Using GPAW with PBEsol, the formation energy is calculated for one candidate at a time, to find which of 10 crystals of space group Fm-3m that contain sulfur has a value of −1.058 eV/atom, within 0.060 eV/atom. The table below lists the mean nearest-neighbour distance of each candidate, taken from earlier calculations.

| candidate | mean nearest-neighbour distance (Å) |
|---|---|
| ScPb2AsS6 | 2.56 |
| NaSr2NbS6 | 2.61 |
| Ba2SrSO6 | 2.01 |
| La2VCuS6 | 2.48 |
| ScPb2PS6 | 2.46 |
| La2HfCuS6 | 2.51 |
| ScPb2SbS6 | 2.64 |
| NaSr2TaS6 | 2.61 |
| ScPb2BiS6 | 2.67 |
| Na6S2ClO8F | 1.86 |

Previous results for crystals of space group Fm-3m that contain sulfur indicate that the formation energy is mostly higher where the mean nearest-neighbour distance is larger. This relation guided the search.

The search starts with ScPb2SbS6, which gives −0.433 eV/atom. The value is too high. The next choice is therefore La2VCuS6, which has a smaller mean nearest-neighbour distance of 2.48 Å, and its result is −1.203 eV/atom. The last two results give a straight line. The target lies at a mean nearest-neighbour distance of about 2.51 Å. Of the candidates left, La2HfCuS6 is closest (2.51 Å). It gives −1.356 eV/atom. Here the rule of thumb fails, because the result for La2HfCuS6 moved away from the target. The mean nearest-neighbour distance alone does not decide the outcome, so the search continues. Since the result is below the target, a crystal with a larger mean nearest-neighbour distance is chosen next. This is NaSr2TaS6, whose mean nearest-neighbour distance is 2.61 Å, and it gives −1.104 eV/atom. Since this lies within the tolerance, this crystal is the one being searched for.